Searching crystals of space group Imm2 that contain selenium for a given effective hole mass

The question: which of 13 crystals of space group Imm2 that contain selenium has an effective hole mass of 2.100 mₑ, within 0.030 mₑ? We calculate the effective hole mass with PBE in GPAW, one candidate at a time.

From earlier calculations we already know the band gap of each candidate:

```
candidate,band gap (eV)
Sc2GeSe2S2,0.61
MgPb2SeS2,0.70
Na2Bi2Te3Se,0.43
Sc2GeSeS3,0.47
Cd4PbSe5,1.17
Sc2GeSe3S,0.49
SnPb4Te4Se,0.42
Zn3TeSe2,0.93
Na2Bi2SeS3,0.75
Na2Sb2SeO3,1.06
Ge5Se2S3,0.64
Ge3SnSe2S2,0.47
Pb3TeSeS,0.36
```

We can use a trend from earlier results. For crystals of space group Imm2 that contain selenium, the effective hole mass is mostly larger where the band gap is larger.

1. Starting with Na2Sb2SeO3, we get 0.778 mₑ.
2. That is too low, so next we take a crystal with a larger band gap: Cd4PbSe5, whose band gap is 1.17 eV. It gives 2.081 mₑ.

This is the crystal we were looking for, found after two runs.